For Au2PdPt (P2/m), we vary the strain along [100] under uniaxial stress until the transverse strain matches 0.520 % within 0.050 %. All runs use PBEsol in VASP. The available settings are limited to -1.5, -0.75, +0.75 and +1.5 %.

The search begins at +1.5 %, which gives -0.530 %. We know that a crystal that is stretched in one direction usually shrinks across it. As the present value is too low, the search continues with +0.75 % and obtains -0.272 %. The last two runs define a straight line that meets the target at about -1.55 %. We therefore calculate at -1.5 %, the nearest option, which gives 0.553 %. The search ends at -1.5 %, which gives 0.553 % and thus meets the target.